Matching a target minimum direct gap within crystals that contain silicon

This search covers 12 crystals that contain silicon. The target minimum direct gap is 2.114 eV, within 0.100 eV. Candidates are calculated one after the other with PBEsol in the unnamed plane-wave code. The candidates and their formation energy, as known from earlier calculations, are as follows.

```
candidate,formation energy (eV/atom)
CdSiP2 (I-42d),-0.212
Lu2CdSiO6 (R-3),-2.772
HfSiSn2O8 (Cmmm),-2.352
Li2MgSiSe3S (Cm),-1.006
Ba2SiGeN4 (I-4),-0.883
Mg3ZnSi2O8 (R-3m),-2.628
Si3SnO8 (P1),-2.430
SiO2 (P6_422),-2.845
Sr4AlGa3Si4H4 (P3m1),-0.471
SiGeSnPbO8 (Imm2),-1.658
Mg2SiSnO6 (R3),-2.460
Mg2SiSnN4 (I-4),-0.815
```

Earlier data on crystals that contain silicon: formation energy and minimum direct gap mostly move in opposite directions. So a higher formation energy points to a smaller minimum direct gap. This guides the selection.

The first candidate, Mg3ZnSi2O8, gives 3.655 eV. The result is too high. Next is a crystal with a higher formation energy: SiGeSnPbO8, with -1.658 eV/atom. It gives 0.485 eV. A linear estimate places the target near a formation energy of -2.156 eV/atom. The next candidate is HfSiSn2O8 (-2.352 eV/atom), the closest of those remaining, with a result of 2.174 eV. This crystal meets the target. The search is complete.